# Searching crystals of three elements for a target band gap

We look among 13 crystals of three elements for a band gap of 4.7 eV, within 0.2 eV. The band gap is computed for a single candidate at a time, using TASK in VASP 6.6.1. Before these calculations, the structures had been relaxed with HSE06. Here are the candidates with their mean atomic mass, which is already known.

| candidate | structure | mean atomic mass (u) |
|---|---|---|
| InAsO3 | R3m | 47.55 |
| ZnPb4Te5 | C2/m | 153.22 |
| SiSn5N8 | Pm | 52.41 |
| GaBN2 | R3m | 27.14 |
| BiVO4 | I4_1/amd | 53.99 |
| Si5SnN8 | Pm | 26.51 |
| Na2CO3 | P6_3/mcm | 17.66 |
| Mg3BN3 | P4/mmm | 17.96 |
| Li9BiSb2 | Immm | 42.91 |
| MgGeO3 | Cmcm | 28.99 |
| ScBN2 | R3m | 20.95 |
| HgPb4Te5 | C2/m | 166.74 |
| Na3AsSe4 | I-43m | 57.47 |

A rule of thumb guides the next pick. In earlier results for crystals of three elements, those with a higher mean atomic mass mostly have a smaller band gap. The search begins with HgPb4Te5. The calculation gives 0.4 eV. Too low. InAsO3 has a lower mean atomic mass, namely 47.55 u, so it comes next. It gives 4.2 eV. A linear estimate puts the ideal mean atomic mass at about 31.87 u. Among those left, MgGeO3 is nearest with 28.99 u. It gives 4.8 eV. This is the crystal the search was looking for.